## A target bulk modulus among crystals of two elements

There are 10 crystals of two elements to choose from. We want a bulk modulus of 262.0 GPa, with a tolerance of 6.0 GPa. The unnamed code with VASP 6.6.1 computes one candidate at a time with AFQMC.

Earlier calculations give the volume per atom of each candidate. The table lists these values.

```
candidate           volume per atom (Å³)
GaSb (zinc blende)                28.109
GaAs (zinc blende)                22.588
CdS (rock salt)                   19.878
SrF2 (fluorite)                   16.159
BeO (zinc blende)                  6.943
BP (zinc blende)                  11.634
PbTe (zinc blende)                47.143
BeO (rock salt)                    5.954
MgO (rock salt)                    9.323
MgS (rock salt)                   17.444
```

Earlier results for crystals of two elements show a pattern. Those with a larger volume per atom mostly have a lower bulk modulus. This guides the choice. We start with PbTe. The result is 25.1 GPa. The value falls short of the target. We pick a smaller volume per atom. BeO (zinc blende) has 6.943 Å³ and yields 225.4 GPa. This is too low. So a crystal with a smaller volume per atom comes next. That is BeO (rock salt), with a volume per atom of 5.954 Å³. It gives 263.1 GPa. This matches the target of 262.0 GPa. The crystal sought is found after three runs.